We are looking among 11 crystals that contain germanium for one with an effective hole mass of 1.984 mₑ, to within 0.070 mₑ. Each candidate is calculated separately with WC in SIESTA.

The following table collects the band gap of the candidates from earlier calculations.

```
candidate          band gap (eV)
Y2SiGeO7 (Cm)               4.34
ZnGeO2 (Pmc2_1)             1.95
Cs2GeSnBr6 (P4/m)           0.36
Mg2Ge3Sn3O8 (Pm)            0.89
GeC2O6 (C222)               3.89
Si3Ge3N8 (Pm)               3.12
Ti3GeO8 (Immm)              1.25
SiGeSn2O8 (Pmmm)            0.48
SiGeSn2O8 (P-1)             1.01
Mg8SiGe3 (Pm-3m)            0.35
ZnGeN2 (Pna2_1)             1.86
```

Among crystals that contain germanium, a larger band gap mostly goes with a larger effective hole mass, according to earlier results. This tells us where to look first.

1. We begin with ZnGeN2 and obtain 0.489 mₑ.
2. The result is below the target. We move to a larger band gap and pick Y2SiGeO7 (4.34 eV), which gives 2.748 mₑ.
3. A linear estimate from the last two results points to a band gap of about 3.50 eV. The closest remaining candidate is Si3Ge3N8, at 3.12 eV. It gives 1.186 mₑ.
4. The linear estimate says a band gap of about 3.74 eV. We pick GeC2O6, whose band gap of 3.89 eV is the closest available, and obtain 1.957 mₑ.

That is close enough to 1.984 mₑ, and this crystal is the one we were after.